The question here is simple: which strain along [001] under uniaxial stress gives BaTiO3 (P4mm) a birefringence of -0.2292, to within 0.0010? We answer it step by step with PBE calculations in VASP. You cannot pick any setting you like, though. A run can be carried out at -0.8, 0, +0.8 and +1.6 % only.

Our first calculation is at 0 %. The result is -0.2232. We are above the target, and we cannot tell from one result which way to go. A run at +0.8 % gives -0.2287. That is close enough to the target of -0.2292, and we can stop.